**Finding the biaxial strain in the (001) plane that gives Si3Ge3N8 (Pm) a target in-plane stress**

Question: at which biaxial strain in the (001) plane does the in-plane stress of Si3Ge3N8 (Pm) reach -6.50 GPa, within 0.60 GPa? Calculations with r2SCAN in VASP answer it. Calculations can be done at -1.5, -0.75, +0.75 and +1.5 % and at no other settings.

At +0.75 %, the first run gives 3.10 GPa. The value so far is too high. Since more stretching needs more tensile stress, the next run uses -0.75 %, which gives -3.24 GPa. From the last two runs, a straight line points to about -1.52 %. Running at the nearest setting, -1.5 %, gives -6.69 GPa. That meets the target: at -1.5 %, the result is -6.69 GPa, after three runs.